Our goal is a crystal with an in-plane Young's modulus of 67.5 N/m, within 3.0 N/m, chosen from 10 single layers. The calculations use PBEsol in Quantum ESPRESSO 7.5, and we run them for one candidate at a time.

The following table gives one value per candidate: its mean nearest-neighbour distance, as found in earlier calculations.

```json
[
  {"candidate": "MoS2", "mean nearest-neighbour distance (Å)": 2.3898},
  {"candidate": "PtSe2", "mean nearest-neighbour distance (Å)": 2.4970},
  {"candidate": "HfSeS", "mean nearest-neighbour distance (Å)": 2.5772},
  {"candidate": "AlB2N3", "mean nearest-neighbour distance (Å)": 1.5165},
  {"candidate": "PbS", "mean nearest-neighbour distance (Å)": 2.6589},
  {"candidate": "In2SeS", "mean nearest-neighbour distance (Å)": 2.5771},
  {"candidate": "PbTe", "mean nearest-neighbour distance (Å)": 2.9927},
  {"candidate": "PtO2", "mean nearest-neighbour distance (Å)": 2.0235},
  {"candidate": "TiS2", "mean nearest-neighbour distance (Å)": 2.4019},
  {"candidate": "PbSe", "mean nearest-neighbour distance (Å)": 2.7898}
]
```

Earlier results for single layers show that those with a larger mean nearest-neighbour distance mostly have a lower in-plane Young's modulus. We can use this to guide our choice among the candidates.

First we take In2SeS, for which the in-plane Young's modulus is 53.4 N/m. Too low, so next comes PtSe2 with a smaller mean nearest-neighbour distance of 2.4970 Å, giving 68.7 N/m. This falls within the tolerance, so the search is complete after two runs, and this crystal is our answer.